## A maximum zone-centre phonon frequency without LO shift target and a screen of crystals with the spinel structure

To find a crystal among 10 crystals with the spinel structure with a maximum zone-centre phonon frequency without LO shift of 260 cm⁻¹ (within 20 cm⁻¹), I calculated candidates one at a time using PET-OMat-S in UPET. Earlier calculations give the volume per atom of every candidate, listed below.

| candidate | volume per atom (Å³) |
|---|---|
| Cr2CdS4 | 19.6 |
| MnGa2O4 | 11.3 |
| Ni2AgTe4 | 24.6 |
| MnIn2O4 | 13.8 |
| Al2NiO4 | 9.7 |
| ZnCo2Te4 | 23.7 |
| Pt2SiO4 | 11.9 |
| In2CdO4 | 14.5 |
| MgIn2O4 | 13.3 |
| Cr2NiSe4 | 19.5 |

Going by earlier results for crystals with the spinel structure, those with a larger volume per atom mostly have a lower maximum zone-centre phonon frequency without LO shift. This guides which one to try.

1. I began with Cr2CdS4 and got a maximum zone-centre phonon frequency without LO shift of 371 cm⁻¹.
2. Since the result is above the target, I picked ZnCo2Te4, with a larger volume per atom of 23.7 Å³, and got 248 cm⁻¹.

Close enough: this is the crystal that was wanted.